We want to find the strain along [100] under uniaxial stress at which the uniaxial stress of TaNbO4 (P2_1/c) comes to 5.850 GPa, to within 0.500 GPa, and use PBEsol calculations in VASP for this purpose. We cannot choose the setting freely, because runs are possible only at -3, -1.5, +1.5 and +3 %.

Our first run is at -1.5 %. It gives -2.533 GPa. Our current result is too low. We know from physics that more stretching needs more tensile stress. This points to +1.5 % as the next setting, and the calculation gives 2.831 GPa. A straight line through the last two runs reaches the target at about +3.2 %. The nearest setting available is +3 %, which gives 5.742 GPa. With this value inside the tolerance, the search is complete after three runs.